**Searching germanium vacancies for a target defect formation energy**

Which of these 13 germanium vacancies has a defect formation energy of 9.722 eV, within 0.400 eV? We find out by running PBE in VASP on one candidate at a time. The table below collects the outward shift of the neighbours of each candidate, as earlier calculations give it.

```
candidate   crystal structure                                                     defect  mean outward shift of neighbours (Å)
Zr3Ag4Ge2               P-62m                               Ge vacancy, cell of 26 atoms                                 -0.07
ZnGeAs2                 I-42d                               Ge vacancy, cell of 31 atoms                                 -0.24
SrSc2HfGe2               I4mm                 Ge vacancy (9-fold site), cell of 29 atoms                                  0.04
Si2Ge3Sn                 Imm2       Ge vacancy (next to 2 Ge and 2 Si), cell of 29 atoms                                 -0.29
HfGe2SnO8                C222                               Ge vacancy, cell of 35 atoms                                  0.23
Si5Ge6Sn                   Pm                 Ge vacancy (site 1 of 6), cell of 23 atoms                                 -0.17
WMo3Si4Ge4               P4mm  Ge vacancy (next to 5 Ge, 4 Mo and 1 W), cell of 23 atoms                                 -0.06
Si3Ge4Sn                  R3m                 Ge vacancy (site 4 of 4), cell of 31 atoms                                 -0.34
Mg2SiGeO6                  R3                               Ge vacancy, cell of 39 atoms                                  0.20
SiGe2SnO8                Cmm2                 Ge vacancy (site 1 of 2), cell of 23 atoms                                  0.10
MnCo2Ge               Heusler                               Ge vacancy, cell of 31 atoms                                 -0.02
Pt4Si3Ge3               P-6m2                 Ge vacancy (7-fold site), cell of 29 atoms                                 -0.13
SiGeSn                   P3m1       Ge vacancy (next to 1 Ge and 3 Sn), cell of 23 atoms                                 -0.24
```

Among germanium vacancies, a larger outward shift of the neighbours mostly goes with a higher defect formation energy, judging by earlier results. That guides our choice here. First up is the Ge vacancy in WMo3Si4Ge4. It comes out at 1.562 eV. The result is below the target, so we go for a larger outward shift of the neighbours. With the Ge vacancy in HfGe2SnO8, at 0.23 Å, we get 10.290 eV. Fitting a straight line to the last two results, we land at an outward shift of the neighbours of roughly 0.21 Å. Among those left, the Ge vacancy in Mg2SiGeO6 is closest with 0.20 Å, and it gives 9.892 eV. This crystal fits 9.722 eV, and the search ends here after three runs.